The task is to find a crystal with a density of 2.30 g/cm³, within 0.20 g/cm³. There are 9 crystals of two elements to choose from. We calculate them one by one with vdW-DF-cx in VASP.

The known values of the mean atomic mass are these:

```
candidate    structure  mean atomic mass (u)
PbS          rock salt                119.63
BN                Fmm2                 12.41
ScAl         CsCl type                 35.97
BeTe       zinc blende                 68.31
TaF3         ReO3 type                 59.49
TiC            WC type                 29.94
BAs        zinc blende                 42.87
RhO2          fluorite                 44.97
SrMg2         P6_3/mmc                 45.41
```

We choose the next candidate with a rule from earlier results. For crystals of two elements, the density is mostly higher when the mean atomic mass is higher. The search begins with PbS, which gives 7.67 g/cm³. This lies above the target. So we move to a lower mean atomic mass. BAs has 42.87 u and gives 5.15 g/cm³. Too high. We need a lower mean atomic mass, so we take BN (12.41 u). It gives 2.33 g/cm³. So this is the crystal we were looking for.